This page records a search for the pressure that brings the volume per atom of AlInAsP (Pmm2) to 24.46 Å³ (tolerance 0.04 Å³), using PBE as implemented in VASP. Calculations are available only at 0, 0.5, 1 and 2 GPa.

The search begins at 0 GPa, where the result is 24.84 Å³. The result up to this point is too high. Given that pressure lowers the volume per atom, the setting 1 GPa is taken next, and it gives 24.46 Å³. This agrees with the target of 24.46 Å³ within the tolerance, and the search ends after two runs.